# Looking among films with (110) faces that contain chlorine for one with the wanted ionisation energy

We want to find, among 12 films with (110) faces that contain chlorine, one with an ionisation energy of 5.54 eV, give or take 0.09 eV. I calculate the ionisation energy with r2SCAN in VASP for one candidate after the other.

Earlier calculations give the mean nearest-neighbour distance for every candidate, as follows:

| candidate | crystal structure | film | mean nearest-neighbour distance (Å) |
|---|---|---|---|
| SrCl2(110) | fluorite | 12.2 Å | 2.9651 |
| CuCl(110) | zinc blende | 5.6 Å | 2.2518 |
| SrCaPCl(110) | P4/mmm | 15.2 Å | 2.8785 |
| Rb2ICl(110) | P4/mmm | 5.8 Å | 3.3907 |
| CaBrCl(110) | P2/m | 7.1 Å | 2.7135 |
| Cs2NaInCl6(110) | Fm-3m | 14.8 Å | 2.7571 |
| Na3BrCl2(110) | I4/mmm | 5.7 Å | 2.7764 |
| CsTlICl(110) | P4mm | 13.7 Å | 3.1642 |
| LiCl(110) | rock salt | 3.6 Å | 2.2929 |
| KCl(110) | rock salt | 6.6 Å | 3.0983 |
| Cs2SnCl6(110) | Fm-3m | 7.3 Å | 2.6971 |
| CsCl(110) | CsCl type | 11.2 Å | 3.5424 |

The choice was guided by earlier results for films with (110) faces that contain chlorine, where those with a larger mean nearest-neighbour distance mostly had a lower ionisation energy.

The first candidate was CaBrCl(110), with an ionisation energy of 7.32 eV. Too high, so the search moved to a larger mean nearest-neighbour distance. The next candidate, Rb2ICl(110) with 3.3907 Å, gave 5.60 eV. Since that is close enough to 5.54 eV, this crystal is the one the search was meant to find, and the search ends after two runs.